I search 12 crystals of space group C222 that contain oxygen for a lattice parameter b of 10.4176 Å, within 0.0400 Å. Each candidate gets its own PBEsol calculation in the unnamed plane-wave code. I start from the known mean atomic mass of the candidates, listed here.

| candidate | mean atomic mass (u) |
|---|---|
| Si4GeSnO12 | 28 |
| ZrHfNb2O8 | 49 |
| HfTiNb2O8 | 45 |
| ZrHfMo2O8 | 49 |
| HfTiV2O8 | 38 |
| TiSi2O6 | 22 |
| LaScTa2O8 | 56 |
| HfTi3O8 | 38 |
| HfTiTa2O8 | 60 |
| TiPb2O6 | 62 |
| ZrSi2O6 | 27 |
| Zr2TiO6 | 36 |

Earlier results for crystals of space group C222 that contain oxygen show that those with a higher mean atomic mass mostly have a larger lattice parameter b, and I use that to guide the choice. For HfTiTa2O8, the first candidate, the lattice parameter b comes out at 9.9176 Å. Since the result lies below the target, I pick TiPb2O6, whose mean atomic mass is higher at 62 u. It gives 10.4124 Å. This meets the target 10.4176 Å within the tolerance, and the search ends with this crystal.